## Searching crystals that contain tungsten for a wanted formation energy

The task is to find, among 11 crystals that contain tungsten, a crystal with a formation energy of −1.0489 eV/atom within 0.0300 eV/atom. We calculate one candidate after another with rev-vdW-DF2, using VASP. From earlier calculations, I already know the mean nearest-neighbour distance of every candidate:

| candidate | structure | mean nearest-neighbour distance (Å) |
|---|---|---|
| W3MoTe3SeS4 | Pm | 2.5057 |
| Hf2WTe3S3 | Cm | 2.5951 |
| WTe3O12 | Pmm2 | 1.8872 |
| WPBr | P-6m2 | 2.5588 |
| WSiSb2O8 | Pm | 1.7739 |
| WMo3Te5Se3 | P3m1 | 2.6557 |
| WSnSe2S2 | P-6m2 | 2.5805 |
| W3MoS8 | Imm2 | 2.4136 |
| W2TeSe3 | C2/m | 2.5760 |
| HfWSe4 | P3m1 | 2.6132 |
| WSn3Se5S3 | P3m1 | 2.6239 |

Earlier results show a trend for crystals that contain tungsten. When their mean nearest-neighbour distance is larger, their formation energy is mostly higher as well, so I let this guide the choice. We begin the search with WPBr. Its formation energy comes out as 0.0951 eV/atom. Because the result is too high, we move to a smaller mean nearest-neighbour distance and choose WTe3O12 (1.8872 Å). Its result is −1.0312 eV/atom. That is close enough to −1.0489 eV/atom, and the search ends with this crystal.